We ask which of 12 films that contain titanium has a surface energy of 0.63 J/m², within 0.05 J/m². The surface energy is calculated with PBE in VASP, one candidate at a time.

The mean nearest-neighbour distance of every candidate is already known from earlier calculations and is collected below.

```
candidate       crystal structure   film  mean nearest-neighbour distance (Å)
TiO2(010)                    Pbca  4.6 Å                               1.8308
TiSi2(010)                   Fddd  8.3 Å                               2.5149
TiTaC2(110)                P4/mmm  8.8 Å                               2.1342
TiTa2C3(010)                 Immm  8.9 Å                               2.1317
TiPdSi2(010)               Pmc2_1  4.8 Å                               2.4442
Ti3VCN(100)                  Imm2  4.1 Å                               2.0417
TiTaSi2(100)                 Immm  5.4 Å                               2.5801
ZrTiC2(010)                  Pmmn  9.1 Å                               2.1993
ZrTiCoSi2(100)              I-4m2  3.8 Å                               2.4353
TiCoNiSi6(100)               I4mm  3.7 Å                               2.3583
TiNbO4(100)                 I-4m2  5.9 Å                               1.9103
TiIrO4(010)                  Cmmm  6.5 Å                               1.9215
```

Within films that contain titanium, earlier results link a larger mean nearest-neighbour distance to a higher surface energy in most cases, which offers a guide for the search. The search starts with TiTaC2(110), whose surface energy is found to be 1.50 J/m². Since the value is too high, we move to a crystal with a smaller mean nearest-neighbour distance, namely TiO2(010) at 1.8308 Å. Its result is 0.61 J/m². The search thus ends with this crystal, which matches the target of 0.63 J/m² within the tolerance. In total it took two runs.